For Ga2BAs3 (P3m1), we search for the pressure that gives a mean nearest-neighbour distance of 2.256 Å within 0.001 Å, using r2SCAN in VASP 6.6.1. A run is possible at 0, 0.5, 1 and 1.5 GPa, and at no setting in between or beyond.

At 0 GPa, the first calculation yields 2.263 Å. Because the value is too high and pressure usually brings the atoms closer together, the search chooses 0.5 GPa next. That run returns 2.259 Å. The last two runs, joined by a straight line, point to about 0.88 GPa. The closest available setting, 1 GPa, gives 2.256 Å. With this result inside the tolerance, the search is complete.